Control of the in-plane stress of BaSrHf2O6 (Fm-3m) by biaxial strain in the (001) plane

We searched for the biaxial strain in the (001) plane at which the in-plane stress of BaSrHf2O6 (Fm-3m) equals -13.65 GPa to within 1.00 GPa. All runs used PET-OMAD-S as implemented in UPET 0.3.1. No setting other than -3, -1.5, +1.5 and +3 % is accessible to the calculations.

The starting point was -1.5 %, which gave -6.23 GPa. So far the result is too high. It is known that more stretching needs more tensile stress. The search therefore moves to -3 %. There the value is -13.62 GPa. This lies within the tolerance of the target value. No further runs are needed.